A search among crystals of space group Fmm2 for a prescribed mean nearest-neighbour distance

From a pool of 15 crystals of space group Fmm2, one candidate at a time is calculated with r2SCAN in VASP, with the goal of finding a mean nearest-neighbour distance of 2.5170 Å to within 0.0300 Å. The mean atomic mass, already known for every candidate, is listed below.

```
candidate     mean atomic mass (u)
Cs4Sn3S3                     98.40
Al3Cu2Ag                     52.65
Al2Ga2SbAs2P                 62.00
Au12Bi3Sb                   194.52
Sr3Ca5In2Bi2                 92.57
LuYCl3F3                     53.40
TaNbV2Ni12                   67.50
Cs4Si3S3                     71.21
Ru                          101.07
Cs2Sr8Si3S5                  67.30
HfSi2SnO8                    40.11
Na2HgSnTe2S2                 85.58
VPdPt                       117.48
K2HgSnTe2S2                  89.60
Ag2HgSnTe2S2                106.80
```

For crystals of space group Fmm2, earlier data suggest that the mean nearest-neighbour distance is mostly larger where the mean atomic mass is higher, which is used to direct the search.

1. We begin with K2HgSnTe2S2, for which the mean nearest-neighbour distance is 2.7009 Å.
2. Since the result lies above the target, the next candidate should have a lower mean atomic mass. The choice is Cs4Si3S3 (71.21 u), giving 2.7614 Å.
3. For Cs4Si3S3, the value departed from the target rather than approaching it, which shows that the mean atomic mass is not the sole factor. Further candidates are considered. Since the result lies above the target, the next candidate should have a lower mean atomic mass. The choice is Al3Cu2Ag (52.65 u), giving 2.5026 Å.

This crystal thus satisfies the target, and the search ends after three runs in total.